K4Br2O (I4/mmm): search over share of K replaced by Na for a target density

I want to find the share of K replaced by Na at which the density of K4Br2O (I4/mmm) reaches 2.844 g/cm³, within 0.020 g/cm³, using MACE-MPA-0 calculations in MACE. Runs are possible at 0, 25, 50, 75 and 100 % and at no other setting.

I started at 0 % and got 2.444 g/cm³. My starting point was already at the end of the range, and the result there was too low. That leaves only one direction to go, so the next run was 25 %, which gave 2.456 g/cm³. The last step went the right way but not far enough, so I went further, to 50 %. It gives 2.480 g/cm³.

Closer, but not there yet. Going further in the same direction, 75 % gives 2.620 g/cm³. Still short of the target after a step the right way. I tried 100 %, further on: 2.834 g/cm³. That matches 2.844 g/cm³ within tolerance. Done.